Which of 15 crystals that contain nitrogen has a minimum direct gap of 1.65 eV, to within 0.10 eV? To answer this, the minimum direct gap is calculated for one candidate at a time, with PBEsol in GPAW.

The candidates, with their known mean atomic mass, are listed in the following table.

```
candidate         mean atomic mass (u)
NaSeCN (R3m)                     31.99
HfSi2N4 (P2_1/m)                 41.53
AgNO3 (R3m)                      33.97
ScIn2N3 (P-3m1)                  52.77
Si2CN4 (Aea2)                    17.74
YSc2AlN4 (I-4m2)                 32.73
Ge2SnN4 (R3m)                    45.71
YSc6InN8 (C2/m)                  36.59
ZnGeN2 (R-3m)                    41.51
ZnSnN2 (R-3m)                    53.03
TiMoN2O2 (C2/m)                  33.97
NbNO (P2_1/c)                    40.97
AlN (P6_3/mmc)                   20.49
Ge2SiN4 (I-42d)                  32.77
AlIn2N3 (Cmc2_1)                 49.77
```

Since earlier results for crystals that contain nitrogen show the minimum direct gap mostly to be smaller when the mean atomic mass is higher, the candidates are chosen with this in mind. First, Ge2SiN4 is calculated, giving 2.55 eV. That is too high, so the next candidate is a crystal with a higher mean atomic mass: NbNO, whose mean atomic mass is 40.97 u. It gives 1.69 eV. The result fits the target, so this is the crystal in question. In all, two runs were made.